This example searches 15 crystals of three elements for a Fermi velocity of 4.56 ×10⁵ m/s, within 0.30 ×10⁵ m/s. Using GPAW 26.7.0 with PBE+SOC, we calculate the candidates one by one. Before these calculations, the structures had been relaxed with another method, PBE.

The mean atomic mass is already known for every candidate and is listed in the table below.

<table>
<tr><th>candidate</th><th>mean atomic mass (u)</th></tr>
<tr><td>VMoC2 (P4/mmm)</td><td>42.7</td></tr>
<tr><td>TiNbC (P3m1)</td><td>50.9</td></tr>
<tr><td>InAgSn (P3m1)</td><td>113.8</td></tr>
<tr><td>HfWC2 (R-3m)</td><td>96.6</td></tr>
<tr><td>Ta2SiGe (Pmmm)</td><td>115.7</td></tr>
<tr><td>Nb2GeSe (Imm2)</td><td>84.4</td></tr>
<tr><td>HfTaC2 (R-3m)</td><td>95.9</td></tr>
<tr><td>InAuSb2 (P3m1)</td><td>138.8</td></tr>
<tr><td>Ga2SbN (R3m)</td><td>68.8</td></tr>
<tr><td>Zn2SeS (R-3m)</td><td>60.4</td></tr>
<tr><td>B2SbN (P3m1)</td><td>39.3</td></tr>
<tr><td>Ti2SiGe (C2/m)</td><td>49.1</td></tr>
<tr><td>Pd2TeSe (P-6m2)</td><td>104.9</td></tr>
<tr><td>Nb2SiC (P4/mmm)</td><td>56.5</td></tr>
<tr><td>LiAlAg2 (P4/mmm)</td><td>62.4</td></tr>
</table>

Since earlier results for crystals of three elements show that a higher mean atomic mass mostly goes with a higher Fermi velocity, we can use the mean atomic mass to guide the choice. The search starts with Nb2GeSe, which gives 2.77 ×10⁵ m/s. That is too low, so the next candidate should have a higher mean atomic mass: Pd2TeSe, at 104.9 u. It gives 4.70 ×10⁵ m/s. This crystal therefore meets the target, and the search stops after two runs.